The search covers 13 crystals of space group P4/mmm for a volume per atom of 11.99 Å³, within 0.30 Å³. Each candidate is run separately with vdW-DF-C09 in SIESTA.

The table gives the known mean atomic mass for every candidate.

| candidate | mean atomic mass (u) |
|---|---|
| Sr2TiTaO6 | 50 |
| La3TiAl2O9 | 44 |
| InNiAu2 | 142 |
| ZnNiPt2 | 129 |
| Sc3TiAl2O9 | 25 |
| BaNb2SnO6 | 54 |
| NaTi2BiO6 | 42 |
| SrTiSnPbO6 | 56 |
| Al2Ir | 82 |
| Al3Cu2Rh | 52 |
| V2CN | 32 |
| PbSnS2 | 98 |
| Fe3Co | 57 |

Among crystals of space group P4/mmm, those whose mean atomic mass is higher have mostly shown a larger volume per atom in earlier results. The search uses this as a guide. The first candidate, SrTiSnPbO6, gives 12.92 Å³. The result is too high. Next comes Sr2TiTaO6, whose mean atomic mass is lower (50 u). It gives 12.52 Å³. This is too high. The next candidate should have a lower mean atomic mass. La3TiAl2O9, at 44 u, gives 11.30 Å³. Outcome: none. By the search rule and the results so far, the mean atomic mass should lie between 44 u and 50 u. No remaining candidate has a mean atomic mass in that interval. The nearest value came from Sr2TiTaO6 (12.52 Å³).